The band gap of Sc3In2N5 (Immm) as a function of share of Sc replaced by Y: search for the target value

At which share of Sc replaced by Y does the band gap of Sc3In2N5 (Immm) come to 1.139 eV, within 0.020 eV? This is answered by PBE calculations carried out in Quantum ESPRESSO. The settings available for runs are limited to 0, 33.3, 66.7 and 100 %.

The calculation at 66.7 % yields 1.268 eV.

The value is too high. To find which way to go, a run at 100 % is made, giving 1.469 eV.

A straight line through the last two runs reaches the target at about 45 %. The nearest available setting is 33.3 %, which gives 1.261 eV.

Since the target has not yet been reached in this direction, 0 % is taken next, with the result 1.147 eV.

This is within the tolerance, and the search ends.